To see where the density of SiGe (C2/c) comes to 3.948 g/cm³ within 0.005 g/cm³, I varied the pressure and calculated each case with PBEsol in GPAW. The settings available to me are 0, 0.5, 1, 1.5 and 2 GPa, and nothing in between.

Starting at 0 GPa, I got a value of 3.899 g/cm³. The value so far was too low. Since pressure raises the density, I knew which side to go to, and the next run at 0.5 GPa gave 3.923 g/cm³.

Following a straight line through the last two results, I expected the target near 1.02 GPa. So I tried 1 GPa, the nearest setting, and got 3.946 g/cm³. So 1 GPa is the answer, with 3.946 g/cm³. I needed three runs to get there.

Below are all the runs I just described, in the order I made them.

```
pressure (GPa)	density (g/cm³)
0	3.899
0.5	3.923
1	3.946
```